# Target mean nearest-neighbour distance of AlN (wurtzite): scan over strain along [11-20] under uniaxial stress

The aim was to find the strain along [11-20] under uniaxial stress at which the mean nearest-neighbour distance of AlN (wurtzite) reached 1.8841 Å, within 0.0006 Å. This was answered with PBE+D3(BJ) calculations in SIESTA 5.4.2. The set of settings was fixed in advance at -2.4, -1.6, -0.8 and 0 %, so runs could be made at these values only.

The search began at 0 %, which gave 1.8921 Å. With the value so far too high, the search moved to the side indicated by the physics, because stretching a crystal usually moves its atoms apart. The run at −0.8 % gave 1.8881 Å.

From the last two runs, a linear estimate pointed to about −1.60 %. At −1.6 %, the nearest setting available, the result was 1.8842 Å. That met the target of 1.8841 Å within the tolerance, so the search stopped.